# Finding a crystal with a wanted electron affinity among films that contain selenium

Which of 8 films that contain selenium has an electron affinity of 4.692 eV, within 0.050 eV? We compute the electron affinity one candidate at a time with r2SCAN+rVV10 in the unnamed plane-wave code.

The table lists the band gap of each candidate, taken from earlier calculations.

| candidate | crystal structure | film | band gap (eV) |
|---|---|---|---|
| SnPb2Se3(11-20) | P-3m1 | 4.3 Å | 1.5 |
| FeAsSe(010) | P2_1/c | 5.8 Å | 0.3 |
| Pb7SeS6(100) | C2/m | 8.6 Å | 0.9 |
| PbSe2(100) | I4/mcm | 12.8 Å | 0.2 |
| BeCdTeSe(11-20) | P3m1 | 12.5 Å | 2.0 |
| SnPb2Te2Se(10-10) | P-3m1 | 7.8 Å | 0.8 |
| Cu2GeSe2S(100) | Cmc2_1 | 5.8 Å | 0.9 |
| SrAlGaSe4(101) | P4/nbm | 7.2 Å | 2.4 |

The choice is guided by earlier results for films that contain selenium: where the band gap is larger, the electron affinity is mostly smaller.

Starting with SnPb2Se3(11-20), the electron affinity comes out as 3.252 eV. Since the value is too low, we pick PbSe2(100) with its smaller band gap (0.2 eV) and obtain 4.682 eV. This lies close enough to the target of 4.692 eV, which makes this crystal the answer.